Question: at which strain along [0001] under uniaxial stress does the mean nearest-neighbour distance of Al2O3 (R-3) reach 1.8546 Å, within 0.0004 Å? Answered with PBE+D3(BJ) calculations in CP2K. Only the settings -1, 0, +1 and +2 % are open for runs.

The first run, at -1 %, gives 1.8467 Å. Current value: too low. It is known that stretching a crystal usually moves its atoms apart. This points to 0 % as the next setting, and it gives 1.8493 Å.

A straight line through the last two runs reaches the target at about +2.0 %. Nearest available setting: +2 %, giving 1.8548 Å. That lies close enough to the target of 1.8546 Å, and the search stops here after three runs.